Setting the pressure to match a wanted lattice parameter c for ScAlGa2O6 (Cm)

Goal of this workflow: a lattice parameter c of 6.36 Å (within 0.01 Å) for ScAlGa2O6 (Cm), reached by adjusting the pressure. Each run is a SevenNet-0+D3(BJ) calculation in SevenNet. The settings available for a run are 0, 2.5, 5 and 10 GPa, and nothing in between.

To begin, we calculate at 0 GPa. The result is 6.42 Å. We know that pressure usually shortens the lattice parameters. With the current value too high, the workflow steps to 5 GPa and obtains 6.39 Å. A linear estimate from the last two runs suggests 10.0 GPa. The nearest setting on offer is 10 GPa, and it gives 6.36 Å. This is within the tolerance of the target, so the search stops here.